Among 9 crystals with the Heusler structure, we look for one with a Young's modulus of 69.30 GPa, to within 3.00 GPa. Candidates are calculated one after another with PBEsol in Quantum ESPRESSO 7.5.

The table gives the volume per atom of the candidates, taken from earlier calculations.

```
candidate,volume per atom (Å³)
MgInAg2,18.261
MgZnCu2,13.298
LiGa2Ru,13.370
TiZnCu2,12.835
LiPd2Sn,15.272
YScCu2,18.249
IrWGe2,14.423
LiAg2Si,14.700
ScGaCu2,14.098
```

Among crystals with the Heusler structure, a larger volume per atom has mostly gone with a lower Young's modulus in earlier results. The search uses this as a guide.

First candidate: YScCu2, with 89.98 GPa. The value is above the target. The next candidate, MgInAg2, has a larger volume per atom of 18.261 Å³ and yields 68.92 GPa. The tolerance is met, and the search ends with this crystal.